The question here is at which share of N replaced by C the density of HfN (rock salt) reaches 12.80 g/cm³, within 0.05 g/cm³. Calculations with PBE in the unnamed plane-wave code answer it. Since the calculations can only be done at 0, 25, 50, 75 and 100 %, the question really comes down to which of these settings gets closest.

The first run, at 0 %, gives 13.59 g/cm³. Starting at an extreme setting has a useful consequence here: the value was too high, so every remaining candidate lies on the same side. The next run used 25 % and returned 13.33 g/cm³. A straight line through the last two runs reaches the target at about 76 %. The nearest setting available is 75 %, which gives 12.82 g/cm³. This result is within the tolerance, which ends the search.